**Finding the pressure at which CdTe (wurtzite) reaches a target change in volume per atom**

The question here is at which pressure the change in volume per atom of CdTe (wurtzite) reaches -1.7 %, within 0.2 %. Calculations with Stillinger-Weber in LAMMPS 22 Jul 2025 are used to answer it. Only the settings 0.5, 1, 1.5 and 2 GPa were available for the runs.

With 1 GPa as the first setting, the result is -3.3 %. The value is too low. Which way to move is not yet known from one run, so 2 GPa is tried next and gives -6.3 %. Linear estimation from the last two runs gives about 0.47 GPa. Of the available settings, 0.5 GPa lies nearest, and it yields -1.7 %. With this value inside the tolerance, the search is complete after three runs.